Picking a crystal from point defects in crystals that contain nitrogen by its change in volume per atom

This page records a search among 14 point defects in crystals that contain nitrogen for a change in volume per atom of 1.648 % (tolerance 0.100 %). Calculations were done one by one with PET-OMAD-S in UPET.

The table below gives the distance to the site's neighbours of each candidate, taken from earlier calculations.

| candidate | crystal structure | defect | mean distance to neighbours (Å) |
|---|---|---|---|
| Ca2InN | Cmcm | 12.5% C | 2.49 |
| WN | WC type | 25% O, +0.8% biaxial strain in the (0001) plane | 2.25 |
| YSc5N6 | P-3m1 | Zr-doped, cell of 36 atoms | 2.23 |
| Hf2Nb2PC2N | I4/mmm | O-doped, cell of 32 atoms | 2.42 |
| Ta3VW2N6 | Pmm2 | 8.33% O | 2.23 |
| Ti2CN | R-3m | V-doped, cell of 28 atoms | 2.10 |
| YSc2AlN4 | C2 | 25% Ge | 2.19 |
| TiW3C2N2 | P3m1 | B-doped, cell of 32 atoms | 2.19 |
| ScAlGaN3 | P3m1 | Zr-doped, cell of 24 atoms | 2.19 |
| AlGaAsN | P3m1 | Cd-doped, cell of 36 atoms | 2.39 |
| MoN | WC type | P-doped, cell of 36 atoms | 2.31 |
| Nb2Cr2CN | P4mm | Cl-doped, cell of 24 atoms | 2.35 |
| TaMoN | P4/nmm | 25% W | 2.19 |
| Sc3InN4 | R-3m | Ge-doped, cell of 32 atoms | 2.14 |

The choice follows a trend seen earlier among point defects in crystals that contain nitrogen, where a larger distance to the site's neighbours mostly goes with a larger change in volume per atom.

The first candidate is V-doped Ti2CN, and its change in volume per atom comes out as −0.724 %. To bring the value up I chose P-doped MoN, with a larger distance to the site's neighbours (2.31 Å). It gives 2.669 %. By a straight line through the two latest results, the target lies near a distance to the site's neighbours of 2.25 Å. So next is WN with 25% O, at 2.25 Å: 1.654 %. This crystal fits the target within the tolerance, and I stopped the search after three runs.